**Screening crystals of three elements for a target mean nearest-neighbour distance**

Which of 8 crystals of three elements has a mean nearest-neighbour distance of 2.6026 Å, within 0.0100 Å? Candidates are calculated one at a time with vdW-DF3-opt1 in Quantum ESPRESSO 7.5. Known mean atomic mass for all candidates:

\begin{tabular}{lrr}
\hline
candidate & structure & mean atomic mass (u) \\
\hline
AlBN2 & Pmc2\_1 & 16 \\
LiAlTe2 & P3m1 & 72 \\
InNiSn & I4/mmm & 97 \\
Sc2GeSe & R-3m & 60 \\
NiAgSn & I4/mmm & 95 \\
Al3CoNi2 & P-3m1 & 43 \\
Bi2TeSe2 & R3m & 141 \\
ZrCuGe2 & P4/nmm & 75 \\
\hline
\end{tabular}

For crystals of three elements, the mean nearest-neighbour distance is mostly larger where the mean atomic mass is higher, according to earlier results. The next candidate is chosen on this basis.

Bi2TeSe2 comes first and gives 2.9808 Å. Since the value is too high, the next candidate is InNiSn, whose mean atomic mass is lower (97 u). Result: 2.6955 Å. From a straight line through the last two runs, the target lies near a mean atomic mass of 83 u. ZrCuGe2 (75 u) is nearest among the rest and gives 2.5960 Å. ZrCuGe2 meets the target with 2.5960 Å.